# Target minimum direct gap in crystals that contain nitrogen

Which of 12 crystals that contain nitrogen has a minimum direct gap of 0.912 eV, within 0.080 eV? We calculate the minimum direct gap for one candidate at a time with LDA in CP2K. Before these calculations, all structures had been relaxed with rev-vdW-DF2. Candidates and their known mean atomic mass:

| candidate | structure | mean atomic mass (u) |
|---|---|---|
| BN | P-6m2 | 12.41 |
| ScAl2BN4 | P3m1 | 20.72 |
| AlB2N3 | Fmm2 | 15.10 |
| Al2GaBN4 | P3m1 | 23.82 |
| GaInBN3 | Cmcm | 39.56 |
| ScBN2 | Pmm2 | 20.95 |
| AlBN2 | Pmma | 16.45 |
| YAlB2N4 | P3m1 | 24.19 |
| InB7N8 | Cmm2 | 18.91 |
| InB2N3 | Amm2 | 29.74 |
| AlGa2B3N6 | R3 | 23.57 |
| AlB4PN4 | Cm | 15.72 |

For crystals that contain nitrogen, earlier results link the two properties. Those with a higher mean atomic mass mostly have a smaller minimum direct gap. The next candidate is chosen on this basis.

First candidate: GaInBN3. Result: 0.773 eV. The result is below the target. Next is InB2N3, whose mean atomic mass is lower, at 29.74 u. It gives 0.318 eV. Against the rule of thumb, InB2N3 moved away from the target. Other factors than mean atomic mass matter too. We go on. As the value is too low, a candidate with a lower mean atomic mass is selected, namely Al2GaBN4, with 23.82 u. Its result is 1.747 eV. By a straight line through the last two points, the target lies at a mean atomic mass near 27.28 u. We pick YAlB2N4, with 24.19 u. It gives 0.878 eV. This crystal is the match. The search took four runs.